The band gap of AlGaInN3 (P3m1) is to be brought to 1.693 eV, within 0.008 eV, by choosing the biaxial strain in the (0001) plane. The calculations use GPAW with GLLB-SC. The crystal structures had been relaxed beforehand with PBEsol. Calculations can be done at -1.5, -0.75, 0, +0.75 and +1.5 % and at no other setting.

The search begins at 0 %, with a result of 1.668 eV.

This is too low, and one run does not show which way to go, so a second run is made at +0.75 %. It gives 1.707 eV. Since 0 % and +0.75 % are neighbours and their results bracket 1.693 eV without either falling within the tolerance, the search stops here. Of the two, +0.75 % is closer, at 1.707 eV, and a straight line between them meets the target at about +0.48 %.